**Finding the right biaxial strain in the (0001) plane for a chosen mean nearest-neighbour distance in Zn3HgTe2S2 (P3m1)**

At which biaxial strain in the (0001) plane does the mean nearest-neighbour distance of Zn3HgTe2S2 (P3m1) reach 2.4461 Å, within 0.0007 Å? Calculations with PET-OMAD-S in UPET can answer this. Runs were possible at a fixed set of settings only. These were -1.5, -1, -0.5 and 0 %.

We start at 0 %. The result is 2.4553 Å. The search tries -1 % next and gets 2.4459 Å. The reason for this choice is simple. The value was too high, and stretching a crystal usually moves its atoms apart. That is within the tolerance, and the search ends. An interpolation between the runs puts the exact value of 2.4461 Å at about -0.979 %.